Selecting from crystals that contain gallium by mean nearest-neighbour distance

We seek, among 11 crystals that contain gallium, a crystal with a mean nearest-neighbour distance of 2.463 Å. A deviation of 0.010 Å is accepted. Each candidate is calculated separately with r2SCAN+rVV10, using VASP. Each candidate is listed with its mean atomic mass, which is known beforehand.

| candidate | mean atomic mass (u) |
|---|---|
| GaInS2 (P-3m1) | 62.17 |
| LuYGaN3 (Imm2) | 62.60 |
| GaInS2 (P-6m2) | 62.17 |
| Ga4In4Se5S3 (Pm) | 76.83 |
| GaInTeSe (P-6m2) | 97.78 |
| GaInS2 (Cm) | 62.17 |
| Ga3AsP2 (I-4m2) | 57.67 |
| Al2GaP3 (Imm2) | 36.10 |
| Ga3Sb2P (Imm2) | 80.61 |
| AlGaSbN (R3m) | 58.12 |
| GaIn3Se3S (P3m1) | 85.39 |

We draw on earlier results for crystals that contain gallium. In these, a higher mean atomic mass usually comes with a larger mean nearest-neighbour distance. The search is guided accordingly.

1. The search starts with GaInS2 (P-3m1), which gives 2.430 Å.
2. This is too low. The next candidate should have a higher mean atomic mass. We take LuYGaN3, with a mean atomic mass of 62.60 u. It gives 2.241 Å.
3. This result for LuYGaN3 runs against the rule of thumb. Other factors besides the mean atomic mass play a part. The search proceeds. A candidate with a higher mean atomic mass was needed because the result was too low. GaIn3Se3S, with 85.39 u, gave 2.571 Å.
4. A straight line through the last two results puts the target at a mean atomic mass of about 77.93 u. Of the remaining candidates, Ga4In4Se5S3 comes nearest, at 76.83 u. It gives 2.470 Å.

The result matches the target of 2.463 Å. This crystal is the one sought.